**Target strain normal to the plane for LaYO3 (P-3m1), varying the biaxial strain in the (0001) plane**

This search looks for the biaxial strain in the (0001) plane that brings the strain normal to the plane of LaYO3 (P-3m1) to −1.65 %, within 0.40 %, using PET-OMat-S in UPET. We can run at -3, -1.5, +1.5 and +3 %, nothing in between.

The first run, at −1.5 %, gives 1.76 %. Next run: +3 %, chosen because the value is too high and a crystal that is stretched in a plane usually gets thinner across it. It gives −3.62 %. A straight line through the last two runs reaches the target at about +1.4 %. The nearest available setting is +1.5 %, which gives −1.82 %. This is within the tolerance, so the search ends.